Task: find the strain along [010] under uniaxial stress at which the transverse strain of MgSiAs2O8 (Amm2) reaches 0.27 %, within 0.05 %. Each run calculates the transverse strain with PET-MAD-S 1.6 in UPET. Calculations can be run at -2, -1, +1 and +2 % and at no other settings.

At -2 %, the first calculation gives 0.53 %.

With the value too high, the search moves toward -1 % because a crystal that is stretched in one direction usually shrinks across it. That run gives 0.26 %.

This meets the target 0.27 % within the tolerance. The search ends here, after two runs.

Interpolated setting for exactly 0.27 %: about -1.04 %.